# Which of the crystals of space group I4/mmm that contain oxygen reaches a given Young's modulus

Using PBE in VASP, we work through 12 crystals of space group I4/mmm that contain oxygen, one at a time, in search of a Young's modulus of 225.81 GPa within 6.00 GPa. Previous calculations already determine the volume per atom for every candidate, which the table summarises.

| candidate | volume per atom (Å³) |
|---|---|
| Sr4As2O | 28.0 |
| Ba2HfO4 | 17.1 |
| Ba2ZrO4 | 17.4 |
| Ba2TiO4 | 15.8 |
| Zr2N2O | 18.0 |
| Bi2TeO2 | 20.8 |
| Sr4Bi2O | 32.3 |
| Sr4P2O | 26.8 |
| Ba4ZrHfSn2O12 | 14.8 |
| Mg5Zn2O7 | 9.8 |
| Sc2SeO2 | 15.1 |
| Sr4Sb2O | 31.1 |

For crystals of space group I4/mmm that contain oxygen, earlier results link a larger volume per atom to a mostly lower Young's modulus, and the search relies on this link.

We calculate Sr4Bi2O first and obtain 61.81 GPa. The value falls short of the target, so we move to Sc2SeO2, whose volume per atom of 15.1 Å³ is smaller. It gives 75.28 GPa. This is too low, so we turn to a crystal with a smaller volume per atom: Mg5Zn2O7, with 9.8 Å³, which gives 247.77 GPa. Since the result is too high, the next candidate has a larger volume per atom. We choose Ba4ZrHfSn2O12 (14.8 Å³) and obtain 229.53 GPa. The value lies within the tolerance, so this is the crystal in question and no further candidates need checking.